## Finding the strain along [11-20] under uniaxial stress that gives HgCdTe2 (P3m1) the wanted volume per atom

Let's find which strain along [11-20] under uniaxial stress brings the volume per atom of HgCdTe2 (P3m1) to 33.78 Å³, within 0.01 Å³. The calculations use Stillinger-Weber in LAMMPS. We can only run the calculation at a fixed set of settings, namely -0.5, 0, +0.5 and +1 %.

Starting at +0.5 %, the result is 33.90 Å³.

The current value is too high. It is known that stretching a crystal usually gives it more volume. Following that, the next setting is 0 %, with a result of 33.84 Å³.

Using a straight line through the two latest runs, we'd expect the target at about -0.50 %. We run the nearest setting, -0.5 %, and get 33.78 Å³.

That meets the target of 33.78 Å³ within the tolerance. The search took three runs in total.